We look for the strain along [0001] under uniaxial stress at which Se (P3_221) has a minimum direct gap of 0.620 eV. A result within 0.020 eV of this counts as a match. All runs use PBE+D3(BJ) in VASP. To answer this, we work with a short list of settings: -2, -1, 0, +1 and +2 %. No other settings can be used for the runs.

To start, we run the calculation at +2 %. It gives 0.265 eV. With 0 %, the next run gives 0.504 eV. We chose this setting because the first run, made at one end of the range, gave a value that was too low, which leaves only the settings on one side. A straight line through the last two runs reaches the target at about −1.0 %. The nearest setting available is −1 %, and it gives 0.623 eV. We have reached 0.620 eV within the tolerance, and the search ends here.

For reference, here are all the runs from this example, listed in the order they were made.

| strain (%) | minimum direct gap (eV) |
|---|---|
| 2 | 0.265 |
| 0 | 0.504 |
| −1 | 0.623 |